The aim is to find, among 14 crystals that contain tin, one with a transverse speed of sound of 2.5 km/s, within 0.1 km/s. Candidates are calculated one after another with LDA in SIESTA.

For each candidate, the mean nearest-neighbour distance is already known from previous calculations. The table lists these values.

\begin{tabular}{lrr}
\hline
candidate & structure & mean nearest-neighbour distance (Å) \\
\hline
SiGeSn2O8 & I-4m2 & 1.76 \\
MgNi2Sn & Heusler & 2.61 \\
SiSn & P6\_3mc & 2.58 \\
SnS & NiAs type & 2.88 \\
SiSn & P3m1 & 2.55 \\
SnBi & rock salt & 3.12 \\
Ba2TiSnO6 & Fm-3m & 2.14 \\
SiSn6O8 & F-43m & 1.95 \\
Si2GeSn & P-4m2 & 2.46 \\
Fe3Sn & Cu3Au type & 2.62 \\
BaSnSO6 & F-43m & 1.86 \\
Zn2SiSnP4 & I-4 & 2.31 \\
Sn2SbBr & P-6m2 & 3.09 \\
SnSb & rock salt & 3.04 \\
\hline
\end{tabular}

Among crystals that contain tin, a larger mean nearest-neighbour distance mostly goes with a lower transverse speed of sound, according to earlier results. The search uses this as a guide. For a start, Zn2SiSnP4 is taken. Its transverse speed of sound is 3.4 km/s. Since the value is too high, Fe3Sn is chosen next for its larger mean nearest-neighbour distance, 2.62 Å. It gives 2.7 km/s. Too high. The search moves to a larger mean nearest-neighbour distance and takes SnS (2.88 Å). Its result is 2.1 km/s. The search ends without a match. Based on the results so far and the rule that guided the search, the wanted crystal should have a mean nearest-neighbour distance between 2.62 Å and 2.88 Å. None of the untried candidates falls in that range. The closest result was that of Fe3Sn, at 2.7 km/s.